# Search among crystals of three elements for a target elastic constant C44

Using MACE-MPA-0 in MACE, calculate the elastic constant C44 of 12 crystals of three elements one by one until one comes to 37.6 GPa within 8.0 GPa. Earlier calculations already give the volume per atom of every candidate. Listed below.

| candidate | structure | volume per atom (Å³) |
|---|---|---|
| LiAgTe | half-Heusler | 24.3 |
| AlInP2 | R3m | 23.6 |
| LiInS2 | R3m | 21.0 |
| LaSnB12 | P4/mmm | 10.4 |
| NiCu2Ru | R3m | 12.4 |
| HfTi2C3 | I4/mmm | 11.1 |
| YSb5O12 | R-3m | 14.2 |
| HfTaC2 | P4/mmm | 11.8 |
| NiCuSn2 | P3m1 | 18.4 |
| Al4CoNi | P4/nmm | 15.0 |
| Hf4TaC5 | I4/mmm | 12.2 |
| TiSi5N8 | I-4 | 10.3 |

For crystals of three elements, a larger volume per atom has mostly gone with a lower elastic constant C44 in earlier results. This guides the choice here.

First candidate: Hf4TaC5, elastic constant C44 208.8 GPa. That is above the target. Moved to a larger volume per atom with LiAgTe, at 24.3 Å³. Result: 17.7 GPa. The last two results, joined by a straight line, meet the target at a volume per atom of about 23.0 Å³. Of the remaining crystals, AlInP2 (23.6 Å³) is closest. It gives 31.6 GPa. Match found: this is the crystal that was looked for. Search closed.